**Selection of a crystal with a given surface energy from films that contain lithium**

A surface energy of 0.843 J/m², to within 0.080 J/m², is sought among 13 films that contain lithium. One candidate at a time is calculated with r2SCAN in the unnamed plane-wave code.

Earlier calculations have given the mean nearest-neighbour distance for every candidate. These values are collected below.

```
candidate           crystal structure    film  mean nearest-neighbour distance (Å)
Li3SbO4(100)                   I4/mmm  10.4 Å                                1.972
LiCuS(101)                   P4_2/mmc   6.4 Å                                2.324
LiC6(10-10)                    P6/mmm   7.5 Å                                1.483
Li3AlGa2Se3S3(010)                 Cm  16.5 Å                                2.410
LiCl(110)                   rock salt  19.7 Å                                2.484
Li2GaAu(110)                    F-43m  10.9 Å                                2.604
Li2SiO3(110)                   Cmc2_1   9.2 Å                                1.685
LiNbO2(11-20)                P6_3/mmc   5.7 Å                                1.969
LiBr(001)                   rock salt   8.3 Å                                2.673
LiAlO2(11-20)                    R-3m   8.4 Å                                1.870
Li2PdO2(010)                     Immm   3.8 Å                                1.919
Na2LiRh3O6(010)                  C2/m  14.1 Å                                2.079
LiGe2N3(110)                   Cmc2_1   4.8 Å                                1.818
```

For films that contain lithium, a lower surface energy has mostly been found together with a larger mean nearest-neighbour distance in earlier results, and candidates are chosen on this basis.

1. The first candidate is LiC6(10-10), and its surface energy comes out as 3.972 J/m².
2. Since the result is too high, a larger mean nearest-neighbour distance is required. The candidate Li2GaAu(110) (2.604 Å) gives 0.896 J/m².

This is the crystal that was sought, and the search ends after two runs.